Calculations with LDA in Quantum ESPRESSO 7.5 were used to find the pressure giving Sn3Se4S2 (R3) a band gap of 0.25 eV, within 0.01 eV. These calculations used structures relaxed previously with PBE+D3(BJ). Runs were possible only at the following settings: 0, 0.5, 1, 1.5 and 2 GPa.

At 0 GPa, the first run gave 0.44 eV.

With the first run already at the end of the available settings and its result too high, only one side was left to search. The run at 1 GPa followed and gave 0.30 eV.

A linear estimate from the last two runs put the target at about 1.36 GPa. The run was made at 1.5 GPa, the nearest available, and gave 0.25 eV.

That met the target of 0.25 eV within the tolerance, so the search stopped.